### Selection from crystals of space group Ama2 by density of states near the Fermi level

Which of 9 crystals of space group Ama2 has a density of states near the Fermi level of 1.02 states/eV per atom, within 0.05 states/eV per atom? Candidates were calculated one at a time with PBE in GPAW. For all candidates the mean atomic mass was known in advance:

| candidate | mean atomic mass (u) |
|---|---|
| MgMn2Ir | 81.60 |
| NbV2Ga | 66.13 |
| Mn2FeGe | 59.59 |
| NbV2Zn | 65.04 |
| Cu2AuSn | 110.69 |
| NbV2Al | 55.44 |
| NbV2In | 77.40 |
| Ni2CuSn | 74.91 |
| Cu2AgSn | 88.42 |

For crystals of space group Ama2, a higher mean atomic mass had mostly gone with a lower density of states near the Fermi level in earlier results, and this was used to decide which candidate to try.

The calculation for NbV2Ga, taken first, gave 1.58 states/eV per atom. Being too high, the result pointed to a higher mean atomic mass. MgMn2Ir (81.60 u) was calculated next and gave 1.04 states/eV per atom. This crystal met the target within the tolerance, so the search ended here.